ZnCdHgS3 (P3m1): dependence of the volume per atom on biaxial strain in the (0001) plane

The aim is to find the biaxial strain in the (0001) plane at which the volume per atom of ZnCdHgS3 (P3m1) equals 22.93 Å³ to within 0.05 Å³. Calculations were performed with PBE+D3(BJ) in GPAW. Within this data set, the setting takes the values -2, -1, 0, +1 and +2 % only.

The search starts at +1 %, with a result of 23.64 Å³. The result is too high. The side of the next step is fixed by the fact that stretching a crystal usually gives it more volume, and the run at 0 % gave 23.37 Å³. A straight line through the last two runs reaches the target at about -1.6 %. The nearest available setting is -2 %, which gives 22.83 Å³. The target lies between the results at -2 % and 0 %, so the next run was made at -1 %, which gives 23.10 Å³. Neither -2 % nor -1 %, which are neighbouring settings, gives a result within the tolerance of the target, although the target of 22.93 Å³ lies between their results. The closer of the two is -2 %, at 22.83 Å³. The target would be reached at about -1.6 % on a straight line between them.